To find the biaxial strain in the (001) plane that brings the volume per atom of Ga2In4As3P3 (Cm) to 26.20 Å³ (within 0.03 Å³), I ran a series of PBE calculations with CP2K 2026.2. The settings available are -1.5, -1, -0.5 and 0 %. No other values can be run.

The first run, at −0.5 %, gives 26.02 Å³. The value so far is too low. Since stretching a crystal usually gives it more volume, the next setting to try is 0 %, and that gives 26.20 Å³. That meets the target within the tolerance, and the search ends here.